Calculations with PBEsol, performed in VASP, were used to establish at which strain along [0001] under uniaxial stress the density of Sc3InN4 (R-3m) came to 5.647 g/cm³ within a tolerance of 0.007 g/cm³. Only the settings -4.5, -3, -1.5 and 0 % were accessible to the calculations.

The search began at 0 %, where the result was 5.499 g/cm³. The current value was too low, and because stretching a crystal usually lowers its density, the search turned to the side this implied. At -3 % the result was 5.596 g/cm³. A straight line through the last two results reached the target at about -4.6 %. The nearest available setting was -4.5 %, which gave 5.643 g/cm³. This met the target of 5.647 g/cm³ within the tolerance, and no further runs were made.